Which of these 10 crystals that contain rubidium has a Young's modulus of 34.41 GPa, within 3.00 GPa? Each candidate is calculated in turn, with MACE-MPA-0 in MACE 0.3.16.

Earlier calculations give the volume per atom of each candidate:

| candidate | volume per atom (Å³) |
|---|---|
| RbLiTi4O8 (F-43m) | 12.48 |
| Rb6IClO2 (P4/mmm) | 34.39 |
| RbGaTe2 (P6_3/mmc) | 32.81 |
| RbSn2Sb3O12 (R-3) | 17.41 |
| RbLaGe2O6 (P4/mmm) | 11.85 |
| Rb3KSn2I12 (P1) | 45.98 |
| RbLaMg4As4 (P2/m) | 26.13 |
| RbPt2S3 (R-3m) | 25.31 |
| Rb3Cr2AgO8 (P-3m1) | 18.71 |
| RbKSnI6 (Pc) | 45.58 |

The choice rests on earlier results for crystals that contain rubidium. In these, the Young's modulus mostly falls as the volume per atom rises.

First candidate: RbLaMg4As4, giving 72.76 GPa.

The last result is too high. So a crystal with a larger volume per atom is next: Rb6IClO2, with 34.39 Å³. It gives 28.57 GPa.

By a linear estimate the target lies at a volume per atom near 33.30 Å³. Among those left, RbGaTe2 is closest (32.81 Å³). Its result: 35.29 GPa.

This is the crystal that was sought.